### Matching a wanted band gap within crystals of space group Cm that contain phosphorus

This search goes through 12 crystals of space group Cm that contain phosphorus looking for a band gap of 0.616 eV, within 0.050 eV. We run PBEsol+D3(BJ) in GPAW on one candidate at a time. Before these calculations, we relaxed all structures with PBEsol.

The table gives the known mean atomic mass of each candidate.

```
candidate      mean atomic mass (u)
Al2Ga2As3P                    56.14
In4Sb3P                      106.94
AlGa5P4N2                     43.96
Ga5InAs3P3                    65.09
AlGa2In2As3P2                 68.28
Al3Ga2InP6                    43.42
Al3Ga2InAs3P3                 54.41
Ga2In4SbAs2P3                 80.27
Ga2In4Sb3P3                   88.08
Ga6SbAsP4                     61.58
AlIn3As2P2                    72.90
Ga2Sb2As3P                    79.84
```

Among crystals of space group Cm that contain phosphorus, a higher mean atomic mass has mostly gone with a smaller band gap in earlier results, so that is our guide here. The search opens with In4Sb3P. Its band gap is 0.000 eV. The value is too low, so we went for Ga2In4SbAs2P3, which has a lower mean atomic mass of 80.27 u. It gives 0.000 eV. To bring the value up to the target, we chose a crystal with a lower mean atomic mass, namely Al2Ga2As3P at 56.14 u. The result is 1.036 eV. A straight line through the last two results puts the target at a mean atomic mass of about 65.92 u. Of the candidates left, Ga5InAs3P3 comes closest, with 65.09 u, and it gives 0.693 eV. Drawing a straight line through the two latest results, the target should sit at a mean atomic mass of roughly 67.10 u. Among those left, AlGa2In2As3P2 is nearest at 68.28 u. Its result is 0.616 eV. That matches the target of 0.616 eV, so this crystal is our answer and the search is done.